We have 11 crystals that contain indium and want one with a minimum direct gap of 1.05 eV, allowing 0.05 eV. Calculations with revTPSS in VASP are made for one candidate at a time. Before these calculations, the structures were relaxed with a different method, r2SCAN. Each candidate's mean atomic mass is already available. The table below collects these values.

```
candidate	structure	mean atomic mass (u)
Al3Ga2InAs6	Pm	65
YScInN3	I4mm	48
Al3Ga2InP6	Pm	43
InTlTe2	I4/mcm	144
Al3Ga2InSb6	Pm	89
Sc2AlInO6	P-6m2	33
Al3Ga2InN6	Pm	35
AlIn3Sb4	Amm2	107
YScIn2N4	C2/m	52
In2O3	Ia-3	56
Zr2InAgO6	I-42m	50
```

We let earlier results for crystals that contain indium guide the choice. In those, a higher mean atomic mass mostly came with a smaller minimum direct gap.

The search opens with AlIn3Sb4. Its minimum direct gap is 0.19 eV. The result is below the target. We therefore try Al3Ga2InAs6, with a lower mean atomic mass of 65 u, and obtain 1.07 eV. The search is finished, since this crystal comes close enough to 1.05 eV. It took two runs.